For La4SeSO4 (P2/m), the question is what biaxial strain in the (001) plane gives a minimum direct gap of 2.439 eV, within 0.020 eV. Runs at different settings were calculated in FLEUR MaX-R8.1 with LDA. For the relaxation of the crystal structures, PBEsol was used, a different method from the one behind these values. No settings other than 0, +1.2, +2.4 and +3.6 % can be used in the calculations.

A first run is made at 0 %, and it gives 2.666 eV. Since the first result was too high and it came from the setting at the very end of the range, the search had to move in the only direction left. This led to +2.4 %, which gave 2.433 eV. The result is within the tolerance, so the search is complete after two runs.